Selection from crystals of space group R3m by elastic constant C13

The aim was to find which of 12 crystals of space group R3m had an elastic constant C13 of 22.1 GPa, within 4.0 GPa. The elastic constant C13 was calculated for one candidate at a time with PET-OMat-S in UPET.

The candidates, with their volume per atom from earlier calculations, were as follows.

```
candidate,volume per atom (Å³)
AlCoPt2,14.2
ScAlGa2N4,9.9
GeSnTeS,27.2
CrNiTe2,26.0
Mn2NiPdSb2,18.7
NbVSiN,12.8
LiInS2,23.4
GaBN2,8.8
SrZrPd2As2,22.5
Al3Ga4Sb7,30.1
HfTiGe,20.0
In5As3P2,28.3
```

The candidates were ordered using earlier results for crystals of space group R3m: in those, a larger volume per atom mostly meant a lower elastic constant C13. The calculation for In5As3P2, taken first, gave 27.0 GPa. Since the value exceeded the target, Al3Ga4Sb7, with its larger volume per atom of 30.1 Å³, was taken next, giving 22.7 GPa. This crystal met the target within the tolerance, so the search ended here.